## Dependence of the density of BiSbTe2Se (R3m) on strain along [0001] under uniaxial stress

The aim is to find the strain along [0001] under uniaxial stress at which the density of BiSbTe2Se (R3m) reaches 7.19 g/cm³, within 0.01 g/cm³. Calculations with PBE+D3(BJ) in GPAW 26.7.0 are used to answer this. Runs can be carried out at -2.4, -1.2, 0, +1.2 and +2.4 %, and at no other settings.

The search begins at 0 %, where the result is 7.24 g/cm³. As the result is too high and stretching a crystal usually lowers its density, the search moves to +1.2 %. That run gives 7.19 g/cm³. The target is reached at +1.2 %, which gives 7.19 g/cm³. In total, two runs were made.